**Looking among crystals of space group P2_1/m for one with a given minimum optical phonon frequency**

Out of 16 crystals of space group P2_1/m, which one has a minimum optical phonon frequency of 158.49 cm⁻¹ within 4.00 cm⁻¹? Candidates are calculated one at a time with SevenNet-l3i5 in SevenNet to answer this.

Below are the candidates together with their mean atomic mass, which is known already.

\begin{tabular}{lr}
\hline
candidate & mean atomic mass (u) \\
\hline
VCo2PdSi2 & 55 \\
Ge2SnN4 & 46 \\
PdIrSi2 & 89 \\
In2NiPd & 99 \\
CoNiB2 & 35 \\
NiPtSiGe & 89 \\
MgMnCo2Ag2 & 69 \\
Ni3Pd & 71 \\
Nb2NiPtSi2 & 83 \\
SiGeSnN4 & 39 \\
CoNiSiGe & 55 \\
PtIrSi2 & 111 \\
TaNb3N4 & 64 \\
MnCoB2 & 34 \\
BaCNClO & 43 \\
HfTiGe2 & 93 \\
\hline
\end{tabular}

In earlier results for crystals of space group P2_1/m, those with a higher mean atomic mass have mostly had a lower minimum optical phonon frequency, and this guides the choice here.

PtIrSi2 was calculated first and gives a minimum optical phonon frequency of 22.23 cm⁻¹. The result is too low, so a crystal whose mean atomic mass is lower comes next. That is MnCoB2 (34 u), which gives 178.84 cm⁻¹. Drawing a straight line through the two most recent results suggests a mean atomic mass near 44 u, so the next candidate is BaCNClO, with 43 u, which yields 49.97 cm⁻¹. A straight line through the last two results puts the target at a mean atomic mass of about 35 u. Of the remaining candidates, CoNiB2 comes closest at 35 u, and it gives 155.86 cm⁻¹. This crystal fits the requirement, so no further candidates need to be checked.